### Which of the crystals that contain niobium has the wanted longitudinal speed of sound?

We look for a crystal with a longitudinal speed of sound of 5.2 km/s, within 0.1 km/s. There are 9 crystals that contain niobium to choose from. Each candidate is calculated on its own, with PBE in CP2K 2026.2. Below is the mean atomic mass of each candidate. These values are already known.

```json
[
  {"candidate": "NbRuMo2", "structure": "Heusler", "mean atomic mass (u)": 96},
  {"candidate": "TiNbRu2", "structure": "P4/mmm", "mean atomic mass (u)": 86},
  {"candidate": "Nb6SiPb", "structure": "Pm-3", "mean atomic mass (u)": 99},
  {"candidate": "NbTeF2", "structure": "P4/mmm", "mean atomic mass (u)": 65},
  {"candidate": "NbPtSi", "structure": "half-Heusler", "mean atomic mass (u)": 105},
  {"candidate": "NbC", "structure": "rock salt", "mean atomic mass (u)": 52},
  {"candidate": "BaNbO3", "structure": "cubic perovskite", "mean atomic mass (u)": 56},
  {"candidate": "TaNbW2", "structure": "F-43m", "mean atomic mass (u)": 160},
  {"candidate": "NbMo2", "structure": "I4/mmm", "mean atomic mass (u)": 95}
]
```

Among crystals that contain niobium, the longitudinal speed of sound is mostly lower where the mean atomic mass is higher. This is known from earlier results. We choose candidates with it in mind.

The search begins with TiNbRu2, which gives 6.0 km/s. The result is too high, so we go to a higher mean atomic mass. The next candidate is NbPtSi (mean atomic mass 105 u). We get 4.7 km/s. The linear estimate for the mean atomic mass is about 98 u. No crystal left matches it exactly. Nb6SiPb comes closest with 99 u and gives 5.2 km/s. Nb6SiPb meets the target with 5.2 km/s. We needed three runs in total.